# Finding the biaxial strain in the (001) plane that gives Sr3Ru2O7 (I4/mmm) a chosen volume per atom

The question here is at which biaxial strain in the (001) plane the volume per atom of Sr3Ru2O7 (I4/mmm) reaches 13.652 Å³, within 0.040 Å³. I answered it with r2SCAN calculations in VASP 6.6.1. The calculations can only be done at -2.4, -1.2, 0, +1.2 and +2.4 %.

I started at 0 %. This gives 13.184 Å³. So far the result is too low. Since stretching a crystal usually gives it more volume, the next setting should be +2.4 %. The run with +2.4 % gives 13.660 Å³. This value is close enough to 13.652 Å³. No further runs are needed. Interpolation between the runs suggests that 13.652 Å³ is reached exactly at about +2.36 %.